On the pressure required for a given mean nearest-neighbour distance in Lu2Si2O7 (C2/m)

At which pressure does the mean nearest-neighbour distance of Lu2Si2O7 (C2/m) reach 1.712 Å, within 0.002 Å? This was determined by r2SCAN-L calculations in VASP 6.6.1. Only the following settings can be computed: 0, 4, 8, 12 and 16 GPa.

The value obtained at 0 GPa, the starting point, is 1.734 Å. So far the value is too high. It is known that pressure usually brings the atoms closer together. The search therefore continues with 8 GPa, and the result is 1.715 Å. The previous step approached the target without reaching it. A run further along, at 12 GPa, gives 1.707 Å. The target of 1.712 Å lies between the results for 8 GPa and 12 GPa, which are neighbouring settings, but neither result falls within the tolerance. The closer of the two is 8 GPa, with 1.715 Å. Linear interpolation between the two results places the target at about 9.5 GPa.